### Finding the biaxial strain in the (11-20) plane that gives AuSn (NiAs type) a chosen mean nearest-neighbour distance

Below, the biaxial strain in the (11-20) plane is varied for AuSn (NiAs type) until its mean nearest-neighbour distance lies within 0.004 Å of 2.769 Å. The calculations were done in Quantum ESPRESSO 7.5 with WC. Keep in mind that runs exist for -4.5, -3, -1.5 and 0 % only.

A first calculation at 0 % yields 2.819 Å. At this point the result is too high. It is known that stretching a crystal usually moves its atoms apart. The search therefore continues with -1.5 %, and the value becomes 2.791 Å. The last two runs, joined by a straight line, point to about -2.7 %. The nearest available setting is -3 %. It gives 2.766 Å. Since this is within the tolerance, the search is complete.